## Dependence of the mean nearest-neighbour distance of Ca5Ge3H (I4/mcm) on shear strain between [100] and [001], with a search for a set value

This section determines the shear strain between [100] and [001] at which the mean nearest-neighbour distance of Ca5Ge3H (I4/mcm) reaches 2.5667 Å, within 0.0007 Å. The answer is obtained from PET-OMat-S calculations in UPET 0.3.1. The available runs are restricted to the settings 0, +2.25, +4.5 and +6.75 %.

The first run, at 0 %, gives 2.5730 Å. Because the initial run was made at the extreme setting and its value was too high, the search could continue in one direction only. At +4.5 % the value is 2.5650 Å.

With the target between the values obtained at 0 % and +4.5 %, the next run is placed at +2.25 %. The result is 2.5686 Å. No available setting reproduces the target of 2.5667 Å within the tolerance. It lies between the results for the neighbouring settings +2.25 % and +4.5 %, of which +4.5 % is closer, with 2.5650 Å. Linear interpolation between the two gives about +3.4 %.